### A screen of crystals of space group Cm by minimum direct gap

We looked for a crystal among 14 crystals of space group Cm whose minimum direct gap is 4.3 eV, with a tolerance of 0.1 eV. Each candidate was calculated in turn with HSE06@PBE in GPAW. All crystal structures come from an earlier relaxation with PBE.

We already have the mean atomic mass for all candidates. It is given in the following table.

```json
[
  {"candidate": "Al7InAs3P5", "mean atomic mass (u)": 42.71},
  {"candidate": "MgZn2CdTe4", "mean atomic mass (u)": 97.23},
  {"candidate": "MgBe3O4", "mean atomic mass (u)": 14.42},
  {"candidate": "Al2GaIn2P5", "mean atomic mass (u)": 50.82},
  {"candidate": "HfGeSn2As4", "mean atomic mass (u)": 98.53},
  {"candidate": "Zn4B3SbO10", "mean atomic mass (u)": 31.98},
  {"candidate": "Al2GaP3", "mean atomic mass (u)": 36.10},
  {"candidate": "AlGa3In2N6", "mean atomic mass (u)": 45.82},
  {"candidate": "AlGa3As3P", "mean atomic mass (u)": 61.49},
  {"candidate": "Lu4S3O3", "mean atomic mass (u)": 84.41},
  {"candidate": "CdSiGe2S5", "mean atomic mass (u)": 49.56},
  {"candidate": "AlIn2BN4", "mean atomic mass (u)": 40.43},
  {"candidate": "AlIn5P6", "mean atomic mass (u)": 65.58},
  {"candidate": "Na2TaNbO6", "mean atomic mass (u)": 41.58}
]
```

For crystals of space group Cm, a higher mean atomic mass usually goes along with a smaller minimum direct gap, based on earlier results. This helped us choose the next candidate.

First we calculated AlGa3As3P: 1.4 eV.

The value is below the target, so we picked Zn4B3SbO10, which has a lower mean atomic mass (31.98 u). Its result is 4.2 eV.

This matches 4.3 eV within the tolerance, so the search is over.